Selecting from films with (100) faces that contain nitrogen by ionisation energy

We search 12 films with (100) faces that contain nitrogen for an ionisation energy of 5.4 eV within 0.1 eV, calculating each candidate separately with PBE in the unnamed code. Each candidate already has a mean nearest-neighbour distance from earlier calculations. The table collects these values.

| candidate | crystal structure | film | mean nearest-neighbour distance (Å) |
|---|---|---|---|
| La4Se3N2(100) | Pnnm | 10.8 Å | 2.585 |
| LiSiNO(100) | Pca2_1 | 7.9 Å | 1.696 |
| Al3AsN2(100) | Imm2 | 6.6 Å | 1.947 |
| Sc3GaN4(100) | I4/mmm | 11.2 Å | 2.173 |
| Al2BN3(100) | Cmc2_1 | 8.9 Å | 1.691 |
| ZnSnN2(100) | Pca2_1 | 8.9 Å | 2.000 |
| YScInN3(100) | Imm2 | 10.0 Å | 2.171 |
| La4S3N2(100) | Pnnm | 10.2 Å | 2.526 |
| Al9As2PN6(100) | – | 10 Å, P at the surface | 1.966 |
| In5AsN4(100) | Imm2 | 7.3 Å | 2.186 |
| Au4N3F3(100) | C2 | 13.4 Å | 2.004 |
| Y2ScInN4(100) | I4/mmm | 9.5 Å | 2.272 |

In earlier results, films with (100) faces that contain nitrogen whose mean nearest-neighbour distance is larger mostly show an ionisation energy that is lower. The choice of candidates relies on this.

The search begins with LiSiNO(100), which gives 6.0 eV. Too high, so we choose Al3AsN2(100), whose mean nearest-neighbour distance is larger at 1.947 Å. Its result is 5.3 eV. The result falls within the tolerance of the target, so this crystal is the one sought, found after two runs.